# The effective hole mass of crystals of four elements: locating a crystal with a wanted value

Among 9 crystals of four elements, the one with an effective hole mass of 1.466 mₑ is to be found, to within 0.090 mₑ. The candidates are calculated one at a time in ABINIT with PBEsol. The structures were not relaxed in these calculations. They had already been relaxed with PBE. From earlier calculations, the minimum direct gap is already available for every candidate. These values are shown below.

```
candidate,structure,minimum direct gap (eV)
CaHfTa2O8,P2,4.013
ZnPb2Se2S,I-4m2,0.938
Ga5InAs3P3,P3m1,0.380
ZnCd2Se2S,I-4m2,0.634
ZnCdGe2O6,R3,1.772
Li4ZrS3O,Cmc2_1,2.596
Mg2ZnSe2S,I-4m2,1.915
AlGaInP3,P3m1,0.897
ScAl2BiO6,R3,2.834
```

The choice of candidates can be guided by earlier results for crystals of four elements. In those, the effective hole mass was mostly larger when the minimum direct gap was larger.

The calculation is first made for ZnCdGe2O6, giving 2.796 mₑ.

A smaller minimum direct gap should bring the value down, so Ga5InAs3P3 is chosen, with 0.380 eV. Its result is 0.084 mₑ.

A linear estimate from the last two results gives a minimum direct gap of about 1.089 eV for the target. Among those left, ZnPb2Se2S is nearest with 0.938 eV. It gives 0.573 mₑ.

Here a search is seen to end without a result. The guiding rule and the values obtained so far suggest that the wanted minimum direct gap lies between 0.938 eV and 1.772 eV. However, no remaining candidate has a minimum direct gap in this window, so no further run is made. The closest value, 0.573 mₑ, belongs to ZnPb2Se2S.